Searching crystals of four elements for a target band gap

I looked for a crystal among 11 crystals of four elements with a band gap of 0.721 eV, give or take 0.100 eV. Each candidate was calculated in turn with mBJ in VASP. All structures come from an earlier relaxation with PBEsol.

Known mean atomic mass of the candidates:

| candidate | structure | mean atomic mass (u) |
|---|---|---|
| ZnGa4CdO8 | F-43m | 41.76 |
| Li2Ag2I2O | I4/mmm | 71.35 |
| CsKPdF6 | F-43m | 43.60 |
| Pb4TeSe2S | P4mm | 143.30 |
| Al10Sb3As2P5 | Pm | 46.99 |
| MgZnGe2O6 | Cm | 33.09 |
| GeBiSbSe4 | I-4m2 | 102.75 |
| Zn3Hg2SeS4 | Imm2 | 80.45 |
| Cs2SnPbI6 | P4/m | 135.31 |
| Zn3Cd3SeS5 | Cm | 64.39 |
| InB2SbN2 | Cm | 47.70 |

Earlier results for crystals of four elements show that those with a higher mean atomic mass mostly have a smaller band gap. I used this to guide the choice.

First candidate: Cs2SnPbI6, with 1.216 eV.

Above the target, so I went to a higher mean atomic mass. Pb4TeSe2S (143.30 u) gives 0.721 eV.

That is close enough to 0.721 eV, so the search ends with this crystal.